**How to screen crystals of space group R-3m for a target elastic constant C12**

This search goes through 8 crystals of space group R-3m to find one with an elastic constant C12 of 106.1 GPa, within 5.0 GPa. The elastic constant C12 is calculated with PET-OMAD-S in UPET 0.3.1, one candidate at a time. The table below collects the mean nearest-neighbour distance for all candidates, known from earlier calculations.

\begin{tabular}{lr}
\hline
candidate & mean nearest-neighbour distance (Å) \\
\hline
YCuO2 & 1.92 \\
TaNbCN & 2.18 \\
Sc4GaN5 & 2.20 \\
SiGe3Sn2N8 & 1.97 \\
Na4TlBrCl4 & 2.87 \\
CdPb3S4 & 2.86 \\
Sc6AlN7 & 2.20 \\
K4PBr & 3.19 \\
\hline
\end{tabular}

What do earlier results for crystals of space group R-3m tell us? Mostly, a larger mean nearest-neighbour distance goes together with a lower elastic constant C12, and we will let this guide the choice. We begin with Na4TlBrCl4. Its calculated elastic constant C12 is 12.4 GPa. This is too low, so a crystal with a smaller mean nearest-neighbour distance is taken next: TaNbCN, with 2.18 Å. It gives 185.0 GPa. The value lies above the target. A crystal with a larger mean nearest-neighbour distance is therefore next: CdPb3S4, whose mean nearest-neighbour distance is 2.86 Å. It gives 44.7 GPa. Because the result is too low, we choose Sc4GaN5, whose mean nearest-neighbour distance of 2.20 Å is smaller. Its result is 105.7 GPa. That value is close enough to the target of 106.1 GPa, and this crystal is the one the search was after. It took four runs.